# Minimum direct gap across crystals that contain aluminium: search for a target value

Which of 11 crystals that contain aluminium has a minimum direct gap of 1.68 eV, within 0.07 eV? The minimum direct gap is calculated with HSE06 in VASP, one candidate at a time. Structures used here were relaxed beforehand with PBEsol.

Each candidate's mean atomic mass is known in advance and listed below.

| candidate | structure | mean atomic mass (u) |
|---|---|---|
| AlGaCu2O4 | P2/m | 36.0 |
| BaAl2SnO6 | R32 | 40.6 |
| Al3Ga2As3P2 | Imm2 | 50.7 |
| Al4Ga2SbAs5 | P3m1 | 62.0 |
| Al3InAs2P2 | P3m1 | 50.9 |
| YSc2AlN4 | P2/m | 32.7 |
| NaAlO2 | Fd-3m | 20.5 |
| LaAlP2 | P3m1 | 57.0 |
| Al2GaInN4 | P3m1 | 36.8 |
| AlInP2 | R3m | 50.9 |
| ScAl4BN6 | P3m1 | 20.6 |

Among crystals that contain aluminium, earlier results show that a higher mean atomic mass mostly goes with a smaller minimum direct gap, and the choice follows this.

Starting with Al2GaInN4 gives 2.35 eV.

Above target, so the search moves to a higher mean atomic mass: Al3InAs2P2 at 50.9 u gives 1.73 eV.

This is the crystal that was looked for. It meets 1.68 eV, and the search needed two runs.